Searching crystals that contain lead for a chosen shear modulus

We ask which of 12 crystals that contain lead has a shear modulus of 21.9 GPa, within 1.0 GPa. The shear modulus is calculated with PET-OMat-S in UPET 0.3.1, one candidate at a time.

The volume per atom of every candidate is already known from earlier calculations and is collected below.

| candidate | structure | volume per atom (Å³) |
|---|---|---|
| Pb5TeSe4 | R-3m | 31.1 |
| ZrCu2PbSe4 | Pm | 23.2 |
| LaTi2PbO6 | R32 | 12.5 |
| Si7Pb | Pm | 22.5 |
| Na4Li8Hg3Pb | Pm-3m | 21.0 |
| SiSn6Pb5 | P1 | 37.8 |
| Pb5SeS4 | C2/m | 27.6 |
| Zn2PbN2 | P2/m | 15.5 |
| Ge3Pb | P-4m2 | 28.5 |
| Cd5PbS6 | C2/m | 21.9 |
| VPb2AsO6 | P4/mmm | 12.5 |
| Si2Ge2PbC | Cm | 20.6 |

Earlier results for crystals that contain lead show that those with a larger volume per atom mostly have a lower shear modulus. This trend guides the choice among the candidates.

1. The first candidate is Pb5SeS4, and its shear modulus comes out as 25.5 GPa.
2. This is too high, so a crystal with a larger volume per atom is chosen next: Ge3Pb, with a volume per atom of 28.5 Å³. It gives 23.5 GPa.
3. Since the value is too high, we move to a crystal with a larger volume per atom, namely Pb5TeSe4 at 31.1 Å³. Its result is 21.8 GPa.

The search thus ends with this crystal, which matches the target of 21.9 GPa within the tolerance. In total it took three runs.